# Finding a crystal with a chosen density of states near the Fermi level among sheets that contain titanium

Search over 9 sheets that contain titanium for a density of states near the Fermi level of 0.286 states/eV per atom, within 0.030 states/eV per atom. One GFN1-xTB calculation per candidate, run in tblite. The table lists the mean nearest-neighbour distance of each candidate, taken from earlier calculations.

| candidate | mean nearest-neighbour distance (Å) |
|---|---|
| Ti3Se5S | 2.4169 |
| ZrTiWS6 | 2.4209 |
| TiMo2Se3S3 | 2.4190 |
| TiWSe2S2 | 2.4182 |
| Ti2Se3S | 2.3978 |
| ZrTiSe4 | 2.5717 |
| TiWSeS3 | 2.3988 |
| TiSeS | 2.3975 |
| TiMoS4 | 2.4069 |

Among sheets that contain titanium, a larger mean nearest-neighbour distance has mostly gone with a higher density of states near the Fermi level in earlier results. The search uses this to pick candidates.

The search starts at TiMo2Se3S3, which gives a density of states near the Fermi level of 1.061 states/eV per atom. Too high, so a crystal with a smaller mean nearest-neighbour distance is next: Ti2Se3S (mean nearest-neighbour distance 2.3978 Å). It gives 0.413 states/eV per atom. To bring the value down, TiSeS is chosen for its smaller mean nearest-neighbour distance (2.3975 Å). Result: 0.301 states/eV per atom. That is within the tolerance around the target of 0.286 states/eV per atom, so this crystal is the answer. The search took three runs.